Sought is the share of S replaced by Se at which ZnCd4S5 (Cm) has a mean nearest-neighbour distance of 2.5602 Å (within 0.0060 Å). Calculations with PET-OMAD-S in UPET are used for this. The runs are restricted to 0, 20, 60, 80 and 100 %.

The search is started at 20 %, where 2.4564 Å results. Too low a value is found, but one run does not show the direction. A second run at 80 % gives 2.5234 Å. The last step went the right way but not far enough, so 100 % is tried next. It gives 2.5574 Å. Since the tolerance is satisfied, the search stops at this point, after three runs.